## How I found the biaxial strain in the (0001) plane for a chosen volume per atom in Sc2TiAgN4 (P-6m2)

To find the biaxial strain in the (0001) plane that brings the volume per atom of Sc2TiAgN4 (P-6m2) to 12.490 Å³ (within 0.010 Å³), I ran a series of PBEsol calculations in GPAW 26.7.0. Keep in mind that I can only compute at -1.5, -1, -0.5 and 0 %.

I started at 0 % and got 12.731 Å³. The current value is too high. I went to -0.5 % because stretching a crystal usually gives it more volume, and that run returned 12.653 Å³. A straight line through the last two runs reaches the target at about -1.54 %. The nearest setting I can use is -1.5 %, which gives 12.492 Å³. -1.5 % meets the target with 12.492 Å³, so I stopped there after three runs.